## Which biaxial strain in the (0001) plane brings BiFeO3 (R3c) to the desired volume per atom

For BiFeO3 (R3c), the aim was to find the biaxial strain in the (0001) plane at which the volume per atom reaches 11.43 Å³, to within 0.01 Å³. The calculations were made with PBEsol in the unnamed code. Only the settings -1.5, -1, -0.5 and 0 % can be run, and no values in between.

At −1.5 %, the first calculation gave 11.32 Å³. It is known that stretching a crystal usually gives it more volume. As the value was too low, the next run used −0.5 %, and the result was 11.43 Å³. At −0.5 % the value of 11.43 Å³ meets the target of 11.43 Å³, and the search was complete after two runs.